Calculations with VASP at the r2SCAN level are used to find the strain along [11-20] under uniaxial stress at which Ta2WB6 (R-3m) has a mean nearest-neighbour distance of 1.9402 Å ± 0.0010 Å. Calculations are available only at -2, -1, 0, +1 and +2 %.

At −1 %, the first calculation yields 1.9481 Å.
The current value is too high. Since stretching a crystal usually moves its atoms apart, the next setting is −2 %, which gives 1.9396 Å.
This value meets the target within the tolerance, and the search is finished after two runs.